Which biaxial strain in the (010) plane gives HfCo2PdSi4 (Pm) the wanted mean nearest-neighbour distance

At which biaxial strain in the (010) plane does the mean nearest-neighbour distance of HfCo2PdSi4 (Pm) come to 2.3568 Å, within 0.0006 Å? This was answered with r2SCAN calculations in VASP. Runs were possible only at -2.25, -1.5, -0.75 and 0 %.

At 0 %, the first run gave 2.3615 Å. The value so far was too high. Since stretching a crystal usually moves its atoms apart, the next run used -1.5 %, which gave 2.3532 Å. A linear estimate from the last two runs put the target near -0.85 %. The run at -0.75 %, the closest setting available, gave 2.3569 Å. This was close enough to 2.3568 Å to end the search. In total it took three runs.